The aim is to find the pressure at which K2Zn3TeN2 (P6/mmm) attains a mean nearest-neighbour distance of 2.2763 Å, to within 0.0010 Å. Calculations with LDA in Quantum ESPRESSO provide the answer. Only the settings 0, 0.5, 1 and 1.5 GPa enter the calculations, so the answer must come from among them.

Starting at 1.5 GPa, we find 2.2488 Å. The value so far is too low. Since pressure usually brings the atoms closer together, the search moves to 0.5 GPa, which gives 2.2663 Å.

From the last two runs, a linear estimate gives about -0.07 GPa. The nearest setting we can use is 0 GPa, which yields 2.2770 Å. This meets the target of 2.2763 Å within the tolerance, so no further runs are needed.

All of these runs appear in the following table, in the order in which they were carried out.

```
pressure (GPa)	mean nearest-neighbour distance (Å)
1.5	2.2488
0.5	2.2663
0	2.2770
```